The target is a formation energy of -2.732 eV/atom for SnO2 (Pbcn), with a tolerance of 0.100 eV/atom. The setting to be varied is the share of Sn replaced by Hf. All runs use r2SCAN in the unnamed plane-wave code. The choice of setting is limited. A run can be made at 0, 25, 50, 75 and 100 % only.

The first setting is 75 %. It gives -3.285 eV/atom.

The value is below the target. The direction to move is not yet known, so we try 50 %. The result is -2.800 eV/atom.

That value falls within the tolerance, and the search stops here.